### Matching a target minimum direct gap among crystals of space group P3m1 that contain sulfur

The target was a minimum direct gap of 0.4 eV, within 0.1 eV, among 9 crystals of space group P3m1 that contain sulfur. Each candidate was calculated separately with PBEsol in the unnamed code.

Before the search, the formation energy of each candidate was known from earlier calculations. The values were these.

```
candidate   formation energy (eV/atom)
ZnS                             -0.830
MgZnS2                          -1.108
MgCdS2                          -1.034
Pb3TeSeS                        -0.479
Mg5HgS6                         -1.220
MgHgS2                          -0.803
MgCdSeS                         -0.945
Zn2Hg2SeS3                      -0.448
Zn4Te2SeS                       -0.521
```

In earlier results for crystals of space group P3m1 that contain sulfur, those with a higher formation energy had mostly shown a smaller minimum direct gap. The candidates were selected on this basis.

The search started with ZnS, for which the result was 2.1 eV. The result exceeded the target, and Zn2Hg2SeS3, whose formation energy was -0.448 eV/atom, was chosen for its higher formation energy. It gave 0.2 eV. A linear estimate from the last two results placed the target near a formation energy of -0.488 eV/atom. The closest remaining candidate was Pb3TeSeS, at -0.479 eV/atom, which gave 0.4 eV. This crystal was the one sought, and no further candidates were examined.